This brief records a search among 14 crystals of space group I-4m2 that contain phosphorus for a minimum optical phonon frequency of 24.84 cm⁻¹ (tolerance 2.00 cm⁻¹). Each candidate is calculated in turn with the unnamed code at the r2SCAN level.

Earlier calculations provide the volume per atom for every candidate, as given in the following table.

```
candidate   volume per atom (Å³)
In5As2P3                    26.8
In3SbP2                     28.7
Ga3In2P5                    22.4
Al2In3P5                    23.5
Ga2InP3                     22.0
AlGa4P5                     20.3
GaIn2Sb2P                   29.8
Al3As2P                     22.1
Al5As2P3                    21.5
Al3Ga2P5                    20.4
GaIn2As2P                   25.6
In5Bi2P3                    30.4
AlGa2In2P5                  22.4
Ga3As2P                     21.9
```

Previous calculations on crystals of space group I-4m2 that contain phosphorus show that a lower minimum optical phonon frequency is mostly found together with a larger volume per atom. The next candidate is chosen with this in mind. The first candidate is GaIn2Sb2P, with a minimum optical phonon frequency of 48.32 cm⁻¹. Being too high, the last result points to a larger volume per atom. In5Bi2P3, with 30.4 Å³, is calculated next and gives 24.39 cm⁻¹. This candidate satisfies the target within the tolerance, which completes the search after two runs.